Aim of this experiment: find the biaxial strain in the (001) plane that brings the band gap of MgZnCd2Te4 (Cm) to 0.931 eV (tolerance 0.008 eV). Method: PBE, as implemented in FLEUR. Keep in mind that calculations are possible at -2, -1, 0, +1 and +2 % and at no other settings.

We start at 0 % and obtain 0.995 eV.

The value is above the target. A single run does not show the direction, so we try +1 % next and obtain 0.927 eV.

This lies within the tolerance around the target of 0.931 eV, so the search ends after two runs.

An interpolation between the runs places the exact value of 0.931 eV at about +0.94 %.